## Finding the share of Si replaced by Ge at which WSi2 (I4/mmm) reaches a target density

Calculations with r2SCAN in the unnamed plane-wave code are used to find the share of Si replaced by Ge at which the density of WSi2 (I4/mmm) equals 10.2 g/cm³ within 0.1 g/cm³. Only the settings 0, 12.5, 62.5, 87.5 and 100 % are available for calculation, and no values in between can be run.

A first run at 62.5 % yields 11.3 g/cm³. That lies above the target. To find the direction, a second run is made at 100 %, and it gives 12.1 g/cm³. By a straight line through the last two runs, the target lies at about 11 %. Taking the nearest setting, 12.5 %, the result is 10.2 g/cm³. This is within the tolerance. The search is complete after three runs.